Which of 15 mercury-doped crystals has a change in volume per atom of 5.250 %, within 0.200 %? Candidates are calculated one after another with PBE in the unnamed code.

Values of distance to the site's neighbours already calculated for the candidates are collected in the following table.

| candidate | crystal structure | defect | mean distance to neighbours (Å) |
|---|---|---|---|
| LaYAl2O6 | Imm2 | Hg-doped, cell of 40 atoms | 2.202 |
| Al3InO6 | R3 | Hg-doped, cell of 40 atoms | 2.264 |
| AlGaIn2Sb4 | Cm | Hg-doped, cell of 32 atoms | 2.817 |
| ZnF2 | rutile | Hg-doped, cell of 48 atoms | 2.295 |
| Ti2AlGa | Pmmm | Hg-doped, cell of 32 atoms | 2.889 |
| Cu6PtAs | Fm-3m | Hg-doped, cell of 32 atoms | 2.707 |
| Ca2In2O5 | Ima2 | Hg-doped, cell of 36 atoms | 2.301 |
| InFe2Co4Sb | R-3m | Hg-doped, cell of 32 atoms | 2.776 |
| In4Sb3As | P-43m | Hg-doped, cell of 32 atoms | 2.800 |
| AlB2P3 | Cmc2_1 | Hg-doped, cell of 72 atoms | 2.472 |
| GaIn2SbAs2 | P3m1 | Hg-doped, cell of 36 atoms | 2.764 |
| ZrHfAl4C5 | R3m | Hg-doped, cell of 33 atoms | 2.268 |
| Li2TaNbO6 | R3 | Hg-doped, cell of 40 atoms | 2.515 |
| InCoCuSb | Pmn2_1 | Hg-doped, cell of 32 atoms | 2.688 |
| In5As3P2 | Imm2 | Hg-doped, cell of 30 atoms | 2.638 |

In choosing among the candidates, use is made of the observation that, for mercury-doped crystals, a larger distance to the site's neighbours mostly goes with a smaller change in volume per atom.

1. The search starts with Hg-doped AlGaIn2Sb4, for which 0.552 % is obtained.
2. Since the value is too low, Hg-doped LaYAl2O6 is calculated next for its smaller distance to the site's neighbours of 2.202 Å. The result is 5.276 %.

The search among the crystals ends here, since this one fulfils the condition.